### Determination of the biaxial strain in the (001) plane at which Al3Co (P4/mmm) attains a given mean nearest-neighbour distance

The question to be answered is at which biaxial strain in the (001) plane the mean nearest-neighbour distance of Al3Co (P4/mmm) reaches 2.5368 Å, within 0.0010 Å. It is answered by calculations with r2SCAN in VASP. The settings at which a calculation may be performed are restricted to 0, +0.8, +1.6 and +2.4 %.

A starting value of 2.5178 Å is obtained at 0 %. The next setting is fixed by the observation that stretching a crystal usually moves its atoms apart. As the present value is too low, the run is made at +0.8 %. It gives 2.5274 Å. A straight line through the last two runs reaches the target at about +1.58 %. The nearest available setting is +1.6 %, which gives 2.5366 Å. This value is accepted, as it lies within the tolerance of the target.